At which biaxial strain in the (111) plane does the volume per atom of MnPtSn (half-Heusler) reach 18.915 Å³, within 0.030 Å³? I answered this with PBEsol calculations in VASP. I have -2, -1, 0, +1 and +2 % to choose from when setting up runs, and nothing in between.

At 0 % the result is 19.086 Å³. The result so far is too high. Since stretching a crystal usually gives it more volume, I moved to -2 %, which gives 18.778 Å³.

A straight line through the last two runs reaches the target at about -1.1 %. The nearest setting available is -1 %, which gives 18.935 Å³. That is within the tolerance, so the search ends here.